This memo reports a search among 13 films that contain iodine for one with a surface energy of 0.326 J/m², to within 0.020 J/m². Candidates are calculated one after another with PBEsol using VASP 6.6.1.

The table below lists the mean nearest-neighbour distance of each candidate, taken from earlier calculations.

\begin{tabular}{lrrr}
\hline
candidate & crystal structure & film & mean nearest-neighbour distance (Å) \\
\hline
La2Ni2I(11-20) & P-6m2 & 8.1 Å & 2.698 \\
BiSI(010) & Pnma & 8.3 Å & 2.688 \\
Cd2PI(11-20) & P3m1 & 8.7 Å & 2.564 \\
Cs2ZrI6(111) & Fm-3m & 13.3 Å & 3.095 \\
Ag2IBr(11-20) & R3m & 4.5 Å & 2.620 \\
KI(001) & rock salt & 7.0 Å & 3.468 \\
ZnCdAsI(11-20) & R3m & 4.4 Å & 2.462 \\
KMgNiIO6(11-20) & P312 & 5.2 Å & 1.954 \\
Rb3I2Br(110) & P4/mmm & 9.1 Å & 3.593 \\
Au4IN(100) & I-4m2 & 3.6 Å & 2.110 \\
BaSrI2F2(010) & P2\_1/m & 4.6 Å & 2.628 \\
NaIO4(001) & I4\_1/a & 5.9 Å & 1.895 \\
CsTlICl(110) & P4mm & 10.3 Å & 3.133 \\
\hline
\end{tabular}

Guided by earlier results for films that contain iodine, where a larger mean nearest-neighbour distance mostly came with a lower surface energy, the search picks candidates accordingly.

1. Rb3I2Br(110) was calculated first and gives 0.141 J/m².
2. Next, CsTlICl(110), picked for its smaller mean nearest-neighbour distance of 3.133 Å because the last value was too low. It returns 0.087 J/m².
3. CsTlICl(110) goes against the rule of thumb, showing that mean nearest-neighbour distance does not fully determine the result. Further candidates follow. With the result too low, the search moves to BiSI(010), whose mean nearest-neighbour distance is 2.688 Å, a smaller value. It yields 0.319 J/m².

Target of 0.326 J/m² met. This crystal is the one the search was after.